The biaxial strain in the (110) plane is varied until the strain normal to the plane of NaMnBi (P4/nmm), calculated with PET-OMat-S in UPET, lies within 0.1 % of −1.3 %. Calculations are available only at -1.5, -0.75, +0.75 and +1.5 %.

Starting at −0.75 %, the value is 0.8 %. So far the result is too high, and a crystal that is stretched in a plane usually gets thinner across it. The search therefore continues with +1.5 %, giving −1.3 %. That is close enough to −1.3 %. The search needed two runs in all.